The question is which biaxial strain in its plane gives BiSbS3 (single layer) a mean nearest-neighbour distance of 2.7477 Å, to within 0.0020 Å, and it is answered by PET-MAD-S 1.6 calculations in UPET 0.3.1. Calculations are available only at 0, +1.5, +3 and +6 %, so the answer has to be chosen from among these settings.

The first run, at 0 %, gives 2.7372 Å.
The result up to now is too low. It is known that stretching a crystal usually moves its atoms apart, so the setting should be changed in that sense, and we therefore try +1.5 %, obtaining 2.7489 Å.
This is within the tolerance, so the search ends here after two runs.
By interpolation between the runs, the exact target of 2.7477 Å corresponds to about +1.35 %.